Calculations with PBEsol in VASP 6.6.1 are carried out at several values of the biaxial strain in the (001) plane until the mean nearest-neighbour distance of Mo2N (I4_1/amd) lies within 0.0020 Å of 2.0538 Å. The available runs are limited to the settings 0, +1.2, +2.4 and +3.6 %.

The search begins at +3.6 %, which gives 2.0431 Å. The search began at the end of the range. That first value was too low. So the remaining settings all lie on one side. Next comes +1.2 %, which gives 2.0629 Å.

From the last two runs, a linear estimate puts the target at about +2.3 %. At +2.4 %, the nearest setting to this, the result is 2.0526 Å. That result lies within the tolerance, and the search is complete.